We searched 15 crystals that contain gallium for a Young's modulus of 105.85 GPa within 6.00 GPa, calculating one candidate at a time with PET-OMat-S in UPET 0.3.1.

The table lists the formation energy of each candidate, taken from earlier calculations.

\begin{tabular}{lrr}
\hline
candidate & structure & formation energy (eV/atom) \\
\hline
AlGa5SbAs5 & P3m1 & -0.3018 \\
YGaIn2N4 & Cm & -0.4292 \\
MgScGaSnN4 & Pm & -0.6951 \\
VGaSiC & P3m1 & 0.5137 \\
Al2GaInS6 & R3 & -0.7409 \\
Al2Ga2PN3 & Pm & -0.6374 \\
Ga2InBSb4 & Pmm2 & 0.1288 \\
LaGa5Pt & P4/mmm & -0.5882 \\
Al2Ga3BiAs4 & R3m & -0.2651 \\
GaIn4P5 & R3m & -0.2490 \\
Ga5As2P3 & R3m & -0.3758 \\
Ga7Mo & Fm-3m & 0.0966 \\
AlGa2P3 & P3m1 & -0.4914 \\
Ta2GaFe3 & P6\_3/mmc & -0.2703 \\
AlGa2B2P5 & R3m & -0.2224 \\
\hline
\end{tabular}

Among crystals that contain gallium, a higher formation energy has mostly gone with a lower Young's modulus in earlier results. The choice follows this.

Starting with AlGa2P3, the Young's modulus comes out as 121.08 GPa.

Too high. Next is Ga5As2P3, with the higher formation energy of -0.3758 eV/atom, giving 108.43 GPa.

At 108.43 GPa, Ga5As2P3 satisfies the target of 105.85 GPa after two runs.